Selection of a crystal by ionisation energy from films that contain tellurium

The task was to identify which of 10 films that contain tellurium has an ionisation energy of 5.65 eV within 0.06 eV. The ionisation energy was computed successively for individual candidates with HSE06@PBE in GPAW. The crystal structures had previously been relaxed with r2SCAN.

For each candidate, the band gap is already available from earlier calculations and is given in the table below.

| candidate | crystal structure | film | band gap (eV) |
|---|---|---|---|
| Pb2TeSe(001) | C2/m | 14.5 Å | 0.95 |
| MgZnTe2(11-20) | P3m1 | 6.6 Å | 3.04 |
| AgInTe2(110) | I-42d | 9.1 Å | 1.77 |
| ZnCd2TeSe2(11-20) | P3m1 | 6.6 Å | 2.27 |
| Cd3TeSe2(10-10) | P6_3mc | 7.6 Å | 1.76 |
| Mg3ZnCd2Te6(010) | Cm | 20.4 Å | 2.35 |
| BaTeS2(100) | P-42_1m | 7.2 Å | 2.35 |
| Zn4TeSe2S(100) | I-42m | 11.4 Å | 1.39 |
| Pb3TeSe2(001) | Immm | 19.8 Å | 0.64 |
| CdPbTeS(11-20) | R3m | 4.2 Å | 2.38 |

Earlier results establish a tendency within films that contain tellurium: those with a larger band gap mostly have a higher ionisation energy. The candidates were chosen with this in mind. For Pb3TeSe2(001), the first candidate, the calculation yields 4.66 eV. With the value below the target, the search moved to AgInTe2(110), a crystal with a larger band gap (1.77 eV), which gives 5.66 eV. As this value matches the target within the tolerance, the search ends with this crystal, after two runs in total.